The search looked for an ionisation energy of 8.8 eV, within 0.1 eV, among 9 films that contain hafnium. Each candidate was calculated in turn in GPAW at the PBE0@PBE level. All crystals were taken in structures that had already been relaxed with r2SCAN.

The band gap of each candidate, known from earlier calculations, was as follows.

| candidate | crystal structure | film | band gap (eV) |
|---|---|---|---|
| Hf2N2O(001) | C2/c | 7.2 Å | 4.98 |
| HfMoN2O2(001) | C2/m | 13.0 Å | 3.16 |
| HfSiO4(110) | I4_1/amd | 4.6 Å | 6.55 |
| HfSnO4(110) | I4_1md | 9.7 Å | 4.86 |
| HfNbNO3(100) | P2_1 | 14.9 Å | 4.80 |
| HfO2(001) | Pbca | 10.1 Å | 6.20 |
| Sr2HfSnO6(100) | I4/m | 8.5 Å | 4.97 |
| HfSiC2(11-20) | R3m | 6.6 Å | 2.27 |
| HfSnS4(110) | Imma | 7.7 Å | 2.50 |

In earlier results for films that contain hafnium, those with a larger band gap tended to have a higher ionisation energy. Candidates were chosen with this in mind.

The calculation for Sr2HfSnO6(100), the starting candidate, gave 7.7 eV. Since the value fell short of the target, the next candidate was HfO2(001), with a larger band gap of 6.20 eV. Its result was 8.8 eV. With this result the crystal sought was found, and no further candidates were calculated.